Search over biaxial strain in the (100) plane for a wanted mean nearest-neighbour distance of Ta2NbMoC4 (C2/m)

At which biaxial strain in the (100) plane does the mean nearest-neighbour distance of Ta2NbMoC4 (C2/m) come to 2.1946 Å, within 0.0010 Å? Calculations with MACE-MPA-0, run in MACE 0.3.16, are used to settle this. Runs are possible only at the following settings: -1.5, -0.75, 0, +0.75 and +1.5 %.

The search begins at 0 %, where the calculation gives 2.2039 Å. It is known that stretching a crystal usually moves its atoms apart. With the value so far too high, the workflow continues on the side this indicates and calculates -0.75 %, which yields 2.1991 Å.

Drawing a straight line through the two most recent results puts the target near -1.45 %, so the next run uses the closest available setting, -1.5 %, and obtains 2.1947 Å. This meets the target within the allowed tolerance, and the search ends with three runs in total.